The task is to find the thickness of a film with (10-10) faces at which HgTe (wurtzite) has an electron affinity of 4.079 eV, within 0.030 eV, using PBEsol calculations in VASP. Not every setting is open to calculation. Runs can be carried out at 4, 8, 12 and 15.9 Å only.

The first run, at 15.9 Å, gives 4.663 eV.
With the first run at a limit of the range and its value too high, the remaining candidates all lie on one side. Trying 12 Å next gives 4.492 eV.
Closer, but not close enough. Pushing on to 8 Å gives 4.234 eV.
Heading the right way but not yet there, the next calculation goes on to 4 Å. It returns 4.064 eV.
Close enough: the search is complete.